Among 12 crystals that contain sodium, we are looking for a Young's modulus of 5 GPa, within 1 GPa, calculating one candidate after another with PET-OMAD-S in UPET. For each candidate, the volume per atom is known from calculations done before. The values are:

| candidate | volume per atom (Å³) |
|---|---|
| NaAg3Cl4 (Pm-3m) | 20.483 |
| Na4H3F (Pm-3m) | 13.364 |
| Na3Li4AgS4 (P-43m) | 18.751 |
| NaLaAl2As2 (Pm) | 23.854 |
| KNa2 (P6_3/mmc) | 46.679 |
| KNaAg4S3 (Cm) | 20.945 |
| KNaAl2Te4 (I422) | 29.587 |
| Na2Cd3Se2S2 (Cmm2) | 26.034 |
| Na2Nb3TeS6 (P-62m) | 20.362 |
| NaLiH4N2 (Fdd2) | 9.136 |
| Na2HF (P4/mmm) | 13.048 |
| NaLi3Te2 (Pn-3m) | 25.209 |

In earlier results for crystals that contain sodium, those with a larger volume per atom have tended to show a lower Young's modulus, and we use that to choose the next candidate.

Our first calculation, for Na2HF, gives 62 GPa.

Too high. Going to a larger volume per atom, we tried KNa2 (46.679 Å³) and got 5 GPa.

This is the one we were looking for, found after two runs.